We want the pressure at which H3C4S2NO (P-1) has a band gap of 1.955 eV, give or take 0.020 eV. To find it we run HSE06+D3 calculations with VASP. Keep in mind, though, that runs are possible at 0, 0.5, 1 and 1.5 GPa and nowhere in between.

Beginning at 0.5 GPa, the result is 1.901 eV.
That is too low, and from a single run we can't tell which way to move, so the second run goes at 0 GPa. It gives 1.993 eV.
The target of 1.955 eV lies between the results for the neighbouring settings 0 GPa and 0.5 GPa, and since there is nothing available between them and neither result is within the tolerance, no setting meets the target. The closest is 0 GPa, with 1.993 eV. A straight line between the two would hit the target at about 0.21 GPa.